Our target is a mean nearest-neighbour distance of 2.460 Å for NiPd5Ge3 (Amm2), with a tolerance of 0.001 Å. The quantity to vary is the biaxial strain in the (001) plane. Calculations are done with r2SCAN in VASP 6.6.1. Only the settings -2.4, -1.6, -0.8 and 0 % are available for the calculations.

The first run is at 0 %. It gives 2.463 Å. The value so far is too high. We know that stretching a crystal usually moves its atoms apart. This tells us which side to search. The next setting is -1.6 %, and it gives 2.453 Å. The linear estimate is -0.48 %. Of the available settings, -0.8 % is nearest. It yields 2.460 Å. This lies within the tolerance, so we are done.